Search among crystals that contain ruthenium for a target longitudinal speed of sound

The task is to find which of 11 crystals that contain ruthenium has a longitudinal speed of sound of 3.806 km/s, to within 0.100 km/s. The longitudinal speed of sound is calculated for one candidate at a time with PET-MAD-S 1.6 in UPET.

The following table gives the known mean atomic mass for every candidate.

| candidate | structure | mean atomic mass (u) |
|---|---|---|
| Al2CoRu | Heusler | 53.49 |
| Hf3Ru2 | P6_3/m | 147.52 |
| TiRuWC | P-6m2 | 86.20 |
| RuWGe2 | Heusler | 107.54 |
| AuRu | WC type | 149.02 |
| Sc3Ru2 | P6_3/m | 67.40 |
| HfRu | CsCl type | 139.78 |
| TaRuP2 | Pmm2 | 85.99 |
| Ti3Ru | Cmcm | 61.17 |
| Ru3WO8 | Pmmm | 51.25 |
| AlRuWC | P-6m2 | 80.98 |

For crystals that contain ruthenium, previous results indicate that the longitudinal speed of sound is mostly lower where the mean atomic mass is higher. The choice of the next candidate follows this trend.

AlRuWC was calculated first and gives 5.887 km/s.

Since the value is too high, the search moves to a higher mean atomic mass and takes Hf3Ru2 (147.52 u), which yields 3.829 km/s.

That identifies the crystal sought. The search is complete after two runs.